Finding the pressure that gives HfTi4N5 (Immm) a chosen density

Which pressure gives HfTi4N5 (Immm) a density of 7.353 g/cm³? A deviation of up to 0.010 g/cm³ is accepted. The density is calculated with PBE in VASP 6.6.1. Only 0, 2, 4 and 8 GPa are open to calculation.

At 0 GPa, the result is 7.253 g/cm³. Current value: too low. Because pressure raises the density, we move to 4 GPa. Result: 7.358 g/cm³. That is within the tolerance, so no further run is needed. Total: two runs.